### Progress report: biaxial strain in the (0001) plane and the minimum optical phonon frequency of ZrTi2 (P6/mmm)

My target is a minimum optical phonon frequency of 110.69 cm⁻¹ for ZrTi2 (P6/mmm), with a tolerance of 0.80 cm⁻¹. I vary the biaxial strain in the (0001) plane and calculate each setting with PBEsol in Quantum ESPRESSO. I can only run calculations at the following settings: 0, +0.5, +1 and +1.5 %.

I started at 0 %, which gives 99.82 cm⁻¹. First run: extreme setting, value too low. Remaining settings lie on one side. Run at +0.5 % gives 105.94 cm⁻¹. On a linear estimate through the last two runs, the target lies at about +0.89 %. I used +1 %, the nearest available, and obtained 111.19 cm⁻¹. That is close enough to the target of 110.69 cm⁻¹, and the search ends here.